### Finding the biaxial strain in the (001) plane that gives AlGa2As3 (Imm2) the wanted maximum zone-centre phonon frequency without LO shift

The aim here is to find the biaxial strain in the (001) plane at which the maximum zone-centre phonon frequency without LO shift of AlGa2As3 (Imm2) reaches 358.8 cm⁻¹, within 1.0 cm⁻¹. The calculations use PBE+D3(BJ) in CP2K. Only the settings -1.6, -0.8, 0, +0.8 and +1.6 % were available for the calculations.

Starting with 0 %, we get 363.3 cm⁻¹. Since the value is too high and one run leaves the direction open, we add a run at −0.8 %, giving 368.2 cm⁻¹. Drawing a straight line through the last two results, we expect the target at about +0.73 %. The nearest setting we can use is +0.8 %. It gives 358.4 cm⁻¹. With this result inside the tolerance, we can stop the search.

The runs discussed so far are summarised below in the order in which they were performed.

| strain (%) | max. phonon at Γ, no LO shift (cm⁻¹) |
|---|---|
| 0 | 363.3 |
| −0.8 | 368.2 |
| 0.8 | 358.4 |